# Finding a crystal with a given elastic constant C44 among crystals of space group I-4

Using MACE with MACE-MPA-0, we calculate the elastic constant C44 of 11 crystals of space group I-4 one at a time, until one reaches 74.4 GPa within 2.0 GPa. Earlier calculations give the volume per atom of each candidate, listed below.

| candidate | volume per atom (Å³) |
|---|---|
| Be2SiSnP4 | 18.34 |
| AlCdCuHgSe4 | 26.09 |
| In2CdTe4 | 37.14 |
| Si4SnC5 | 11.52 |
| BeCd4Se5 | 26.95 |
| HfNbGe2O8 | 10.42 |
| YAlIn2N4 | 15.09 |
| AlGaAg2S4 | 21.98 |
| MgZnSn2Sb4 | 33.75 |
| ZnAlGaSe4 | 25.15 |
| BeSO4 | 12.37 |

Guiding the search is a trend seen earlier in crystals of space group I-4, whose members with a larger volume per atom mostly show a lower elastic constant C44. We start with BeCd4Se5, which gives 23.6 GPa. The value lies below the target. Next is YAlIn2N4, whose volume per atom of 15.09 Å³ is smaller, and it gives 64.2 GPa. A linear estimate based on the last two results gives a volume per atom of about 12.11 Å³. Of the remaining crystals, BeSO4 is closest at 12.37 Å³, and its result is 33.0 GPa. The result of BeSO4 moved away from the target, against the rule of thumb, so volume per atom is not all that counts. The search continues. Since the result falls short, the next pick has a smaller volume per atom: HfNbGe2O8 at 10.42 Å³, yielding 73.3 GPa. This crystal is the one sought, so the search ends after four runs.